Ag2Pt3 (C2/m): finding the share of Ag replaced by Cd that gives a chosen lattice parameter b

At what share of Ag replaced by Cd does the lattice parameter b of Ag2Pt3 (C2/m) reach 4.002 Å, within 0.002 Å? Calculations with r2SCAN in VASP answer this question. Calculations can be run only at the settings 0, 8.33, 12.5 and 25 %.

The first run, at 8.33 %, gives 4.008 Å. The value exceeds the target. To learn the direction, we try 25 %, which gives 4.040 Å. The direction was wrong, so the search reverses. The run at 0 % gives 4.001 Å. This meets the target of 4.002 Å within the tolerance. The search stops after three runs.